This section searches 16 crystals that contain nitrogen for one whose effective hole mass is 0.287 mₑ, within 0.040 mₑ. Each candidate is calculated in turn with TASK in GPAW. Before these calculations, the structures were relaxed with PBEsol.

Earlier calculations give the following minimum direct gap for each of the candidates.

```
candidate          minimum direct gap (eV)
ScGaN2 (R-3m)                        3.830
NaCNO (R3m)                          7.518
HfGe5N8 (I-4)                        2.507
InN (wurtzite)                       0.498
BN (wurtzite)                        9.786
Al5GaN6 (P3m1)                       4.949
AlGa2N3 (I-4m2)                      3.703
Ga2InN3 (I-4m2)                      1.596
ScGa2N3 (I-4m2)                      3.609
AlN (wurtzite)                       5.796
GaN (zinc blende)                    2.925
Sc2AlN3 (I4/mmm)                     1.172
GaAl3N4 (Pm)                         4.978
GaN (wurtzite)                       3.142
Ca3SbN (Pm-3m)                       1.404
Li3N (P6_3/mmc)                      3.539
```

The search is guided by earlier results for crystals that contain nitrogen, in which those with a larger minimum direct gap mostly also have a larger effective hole mass.

For the first candidate, ScGa2N3, the calculated effective hole mass is 0.752 mₑ. The result is too high. Turning to a smaller minimum direct gap, the next candidate is Ga2InN3 (1.596 eV), which gives 0.332 mₑ. A straight line through the last two results puts the target at a minimum direct gap of about 1.380 eV. Of the candidates left, Ca3SbN comes nearest (1.404 eV), and it gives 0.274 mₑ. The crystal therefore meets the condition, and no further candidates need to be checked.